To find an effective hole mass of 1.960 mₑ, within 0.020 mₑ, among 13 crystals of three elements, we evaluate the candidates one at a time with PBEsol+D3 in GPAW 26.7.0. Earlier calculations supply the band gap for all candidates, and the table below lists them.

```
candidate                   band gap (eV)
ZnAl2S4 (spinel)                    2.348
AlInAs2 (P-4m2)                     0.765
CsNa2As (Heusler)                   0.654
GaIn3H12 (R-3m)                     0.312
ZnCdSe2 (P3m1)                      0.742
Al4Sb3As (Amm2)                     0.500
GaB5P6 (P31m)                       0.806
GaBP2 (Cm)                          0.796
Mg3ZnSe4 (P-43m)                    2.200
CsSrCl3 (cubic perovskite)          5.044
LiGaS2 (R3m)                        1.141
Al4Se3S (P3m1)                      0.974
Al2PBr (R3m)                        0.448
```

For crystals of three elements, earlier results link a larger band gap to a larger effective hole mass in most cases, and the search relies on this link.

The search starts with Al4Se3S, whose effective hole mass comes out at 0.422 mₑ.

Since the value is too low, the search moves to ZnAl2S4, whose band gap is larger at 2.348 eV. Its result is 0.585 mₑ.

That is too low, so the next candidate has a larger band gap: CsSrCl3, at 5.044 eV. It gives 1.966 mₑ.

With this result, the search has found the crystal it looks for.